Let us find, among 11 crystals of space group P-4m2, one whose density is 4.4 g/cm³ within 0.1 g/cm³. We calculate the candidates one by one with PBE in VASP.

For every candidate the mean atomic mass is already known. Here it is:

```
candidate   mean atomic mass (u)
Li3NbBe2P4                  25.6
Hf2W2TeS                   147.4
Al5GaAs6                    54.5
Sc2NF3                      26.8
AlInAs2                     72.9
Mg2BeSeO2                   28.1
Al3C2                       21.0
MgSc2Br                     48.5
In2SbN                      91.4
MgZn2O3                     33.8
GaIn2P3                     65.4
```

Among crystals of space group P-4m2, a higher mean atomic mass has mostly gone with a higher density in earlier results, which tells us where to look.

1. The first candidate is Al3C2. Its density comes out as 3.2 g/cm³.
2. Since the result is too low, MgZn2O3 comes next. Its mean atomic mass of 33.8 u is higher. The calculation gives 4.9 g/cm³.
3. A straight line through the last two results puts the target at a mean atomic mass of about 30.0 u. Of the remaining candidates, Mg2BeSeO2 comes nearest (28.1 u), and it gives 3.5 g/cm³.

The search ends without finding a suitable crystal. By our rule and the values computed so far, the mean atomic mass should lie between 28.1 u and 33.8 u, yet none of the remaining candidates falls there. The closest result was for MgZn2O3, which gave 4.9 g/cm³.